The question for this entry: which of 8 crystals of space group P-43m has a mean nearest-neighbour distance of 2.3019 Å, within 0.0200 Å? We calculate the mean nearest-neighbour distance with r2SCAN+D3(BJ)-ATM in the unnamed plane-wave code, one candidate at a time. Each candidate's mean atomic mass is known in advance and given below.

| candidate | mean atomic mass (u) |
|---|---|
| NbCu3S4 | 51 |
| In4SbAs3 | 101 |
| TaCu3S4 | 62 |
| In4SbN3 | 78 |
| Mg3CdSe4 | 63 |
| Hg4TeSe3 | 146 |
| Zn3CdS4 | 55 |
| VCu3S4 | 46 |

Among crystals of space group P-43m, a higher mean atomic mass mostly goes with a larger mean nearest-neighbour distance, according to earlier results. This tells us where to look first.

For VCu3S4, the first candidate, the mean nearest-neighbour distance is 2.2325 Å. Below target, so we go to TaCu3S4, whose mean atomic mass is higher at 62 u. Result: 2.3208 Å. This is close enough to the target of 2.3019 Å, and the search ends with this crystal after two runs.